**Finding the pressure at which Lu2Si2O7 (C2/m) has the required volume per atom**

The aim is to find the pressure at which the volume per atom of Lu2Si2O7 (C2/m) comes to 12.14 Å³, within 0.06 Å³, using r2SCAN+rVV10 calculations in the unnamed code. Calculations can be carried out only at the following settings: 0, 4, 8, 12 and 16 GPa.

The first run, at 16 GPa, gives 11.27 Å³. So far the result is too low, and pressure lowers the volume per atom. This points to 12 GPa as the next setting, which yields 11.56 Å³. The last two runs, joined by a straight line, put the target near 4.0 GPa. 4 GPa is the closest available setting and gives 12.13 Å³. Here the result falls within the tolerance, which concludes the search.

Below, each run described above appears in the sequence in which it was performed.

| pressure (GPa) | volume per atom (Å³) |
|---|---|
| 16 | 11.27 |
| 12 | 11.56 |
| 4 | 12.13 |